Using r2SCAN in the unnamed code, we look for the strain along [11-20] under uniaxial stress at which the uniaxial stress of CdCN2 (R-3m) equals -0.6 GPa to within 0.1 GPa. Keep in mind that calculations are available only at -1.5, -0.75, +0.75 and +1.5 %, so the answer has to be one of these settings.

A first run at -1.5 % gives -1.3 GPa. So far the result is too low. Recall that more stretching needs more tensile stress. Following that, we try +0.75 % next and obtain 0.6 GPa. The linear estimate through the last two runs is about -0.67 %. At -0.75 %, the nearest setting available, the result is -0.6 GPa. The result lies within the tolerance, and we are done.